# Finding the pressure that gives Sr2Ti2Se3O3 (Cmmm) a target lattice parameter c

At what pressure does the lattice parameter c of Sr2Ti2Se3O3 (Cmmm) come to 5.148 Å, within 0.007 Å? To find out, we ran PET-MAD-S 1.6 calculations in UPET at several settings. The calculations can only be carried out at 0, 1.5, 3, 4.5 and 6 GPa, so the answer has to come from among these settings.

At 0 GPa, the first calculation yields 5.186 Å.

Our current value is too high. Physics points the way here: pressure usually shortens the lattice parameters. Following that, we moved to 3 GPa and obtained 5.114 Å.

A linear estimate based on the last two runs suggests about 1.6 GPa, so the next run is at 1.5 GPa, which comes out at 5.148 Å.

That is close enough to the target of 5.148 Å, and no further runs are needed.